We want to find the biaxial strain in the (10-10) plane at which MgCdTeS (R3m) has a minimum direct gap of 0.444 eV, to within 0.020 eV, using PBE calculations in VASP 6.6.1. Calculations are available only at the following settings: 0, +1, +2 and +3 %.

A first calculation at 0 % yields 0.763 eV. Starting at the limit of the range, the first run gave too high a value. The remaining settings all lie on one side of it. Of these, +1 % comes next. Its run gives 0.658 eV.

A linear estimate from the last two points puts the target near +3.0 %, so we run at +3 %, the closest setting, and obtain 0.453 eV. This is close enough to 0.444 eV to end the search, which took three runs in total.